The task is to find, among 9 crystals that contain phosphorus, a crystal with a density of 4.9 g/cm³ to within 0.2 g/cm³. Each candidate is calculated in turn with PET-MAD-S 1.6 in UPET 0.3.1. The table below gives the known mean atomic mass of each candidate.

| candidate | mean atomic mass (u) |
|---|---|
| AlGa3P4 (Cm) | 45.0 |
| Zn3P2 (P-3m1) | 51.6 |
| Al3B2AsP4 (R3m) | 30.1 |
| AlP (NiAs type) | 29.0 |
| AlGaIn2As2P2 (Pm) | 67.3 |
| TlAuP2 (R3m) | 115.8 |
| GaB4P2N3 (R3m) | 21.7 |
| Ta3NbAs3P (C2) | 111.4 |
| Al5GaAs3P3 (Cm) | 43.5 |

Since earlier results for crystals that contain phosphorus show a higher mean atomic mass mostly accompanying a higher density, the search among them relied on this tendency.

The search starts with AlP, for which the density is 3.0 g/cm³. Since the result lies below the target, we turn to a crystal with a higher mean atomic mass, namely Zn3P2 (51.6 u), which yields 5.2 g/cm³. A straight line through the last two results puts the target at a mean atomic mass of about 48.5 u. Of the remaining candidates, AlGa3P4 comes closest (45.0 u), and it gives 3.7 g/cm³. Taken together, the results so far and the rule that guided the search place the wanted crystal at a mean atomic mass between 45.0 u and 51.6 u, yet none of the candidates still untried falls in that interval. The closest result came from Zn3P2, at 5.2 g/cm³, and the search ends here after three runs.